Which of 13 crystals of three elements has a band gap of 3.96 eV, within 0.10 eV? We calculated the band gap with HSE06 in the unnamed code, one candidate at a time.

For each candidate, the formation energy is already available from earlier calculations and is given in the table below.

| candidate | structure | formation energy (eV/atom) |
|---|---|---|
| V6SnSb | Pm-3 | −0.264 |
| BaW2S6 | C2/m | −0.901 |
| Ag2SeO4 | Fddd | −0.487 |
| V12AlSn3 | Fm-3 | −0.161 |
| Co2Sn3Pb | Fmm2 | 0.280 |
| HfTi3O8 | Immm | −3.275 |
| Ti2TaGe6 | C222 | −0.392 |
| SnPb3S4 | C2/m | −0.512 |
| V2FeW | Heusler | 0.219 |
| Sc4GaN5 | R-3m | −1.678 |
| Ga3In2N5 | R3m | −0.217 |
| HfVF6 | Fm-3m | −3.720 |
| NbWMo2 | F-43m | −0.067 |

Earlier results establish a tendency within crystals of three elements: those with a higher formation energy mostly have a smaller band gap. The candidates were chosen with this in mind. For BaW2S6, the first candidate, the calculation yields 1.26 eV. Since the result is too low, HfTi3O8, whose formation energy is lower at −3.275 eV/atom, was calculated next, giving 3.58 eV. Linear estimation from the two most recent results points to a formation energy of about −3.664 eV/atom. Among the remaining crystals, HfVF6, with −3.720 eV/atom, is closest and gave 3.91 eV. The result lies within the tolerance, and this crystal is therefore the one sought.